**A crystal with a given maximum zone-centre phonon frequency without LO shift among crystals of space group C2**

Among 12 crystals of space group C2, we look for one with a maximum zone-centre phonon frequency without LO shift of 1086.75 cm⁻¹, to within 40.00 cm⁻¹. Candidates are calculated one after another with MACE-MPA-0 in MACE.

The table below lists the mean atomic mass of every candidate, known beforehand.

| candidate | mean atomic mass (u) |
|---|---|
| In5Sn | 115.5 |
| ZnAg2SiSe2S2 | 66.4 |
| HfSiGe2O8 | 40.0 |
| ScInSi2O7 | 29.8 |
| AuB3O6 | 32.5 |
| Na3LiAl4O8 | 19.5 |
| Si9Pb | 46.0 |
| GaWP | 94.8 |
| TiCdSi2O7 | 29.9 |
| TiNbSi2Ge2 | 57.0 |
| ScB3O6 | 17.3 |
| Si3Se2O4 | 34.0 |

For crystals of space group C2, earlier results link mean atomic mass and maximum zone-centre phonon frequency without LO shift: where the mean atomic mass is higher, the maximum zone-centre phonon frequency without LO shift is mostly lower. This trend guides the choice.

We start with GaWP and obtain 316.30 cm⁻¹.

The result is too low. With a lower mean atomic mass of 40.0 u, HfSiGe2O8 is next and gives 980.54 cm⁻¹.

Too low, so we move to a lower mean atomic mass. For AuB3O6, with 32.5 u, the result is 1355.84 cm⁻¹.

Joining the last two results by a straight line gives a mean atomic mass of about 37.9 u. Among those left, Si3Se2O4, at 34.0 u, is nearest. Its result is 1066.54 cm⁻¹.

Its value matches the target of 1086.75 cm⁻¹ within the tolerance, so this is the crystal we were looking for.